# Selection by bulk modulus within crystals of space group Cmmm

A search was undertaken among 12 crystals of space group Cmmm for a bulk modulus of 127.46 GPa, within 7.00 GPa. Candidates are treated individually, with PET-OMat-S in UPET 0.3.1. The table below records the volume per atom of the candidates, taken from earlier calculations.

```
candidate,volume per atom (Å³)
YSc3InN5,12.557
HfTa4NbC6,11.446
Zr2InCoNi,17.220
CrCu5,12.292
TiNbRu2O8,11.199
GdGa2Cu,19.081
TiNbMn2O8,11.012
Al6NiRh2Ru3,13.338
ZrTiNb2B8,9.392
Co3WSi8,13.898
ReW2S6O3,22.824
NbW5,16.468
```

The choice among the candidates draws on earlier results for crystals of space group Cmmm, in which those with a larger volume per atom mostly have a lower bulk modulus.

The first candidate is TiNbRu2O8, whose bulk modulus comes out as 214.03 GPa.

The last result is too high, so a crystal with a larger volume per atom was taken next: NbW5, with a volume per atom of 16.468 Å³. It gave 271.88 GPa.

The result for NbW5 did not follow the rule of thumb and moved away from the target. The volume per atom is therefore not the sole determinant, and the search continues. Because the result is too high, a candidate with a larger volume per atom followed, namely GdGa2Cu with 19.081 Å³. The calculated value is 77.34 GPa.

The last two results, taken on a straight line, point to a volume per atom of approximately 18.408 Å³. This is best matched among the remaining crystals by Zr2InCoNi, with 17.220 Å³. The result was 127.93 GPa.

This identifies the crystal sought, and no further candidates need to be examined.